For TiWO4 (Cmmm), the biaxial strain in the (010) plane is sought at which its volume per atom comes to 10.875 Å³, within 0.040 Å³, by means of revPBE calculations performed with SIESTA. Calculations are available only at -2, -1, 0, +1 and +2 %, so the answer can be given only in terms of these settings.

The first run, at 0 %, gives 11.206 Å³. The value obtained so far is too high, and since stretching a crystal usually gives it more volume, the next run was placed at -2 %, which gave 10.849 Å³. Since this agrees with the target of 10.875 Å³ within the tolerance, no further runs are needed. Between the runs already made, the value of exactly 10.875 Å³ would be reached at roughly -1.85 %, according to an interpolation.